For Cu3PS4 (Pm), which biaxial strain in the (001) plane gives a mean nearest-neighbour distance of 2.160 Å within 0.001 Å? Calculations with PET-OMAD-S in UPET answer this. Results can be obtained only for -1.6, -0.8, 0, +0.8 and +1.6 %.

First run, at 0 %: 2.170 Å. Current result: too high. From physics, stretching a crystal usually moves its atoms apart. So the search moves to -0.8 %. Result: 2.165 Å. By a straight line through the last two results, the target lies at about -1.60 %. Closest setting: -1.6 %. It gives 2.160 Å. That meets the target of 2.160 Å within the tolerance. No further runs are needed.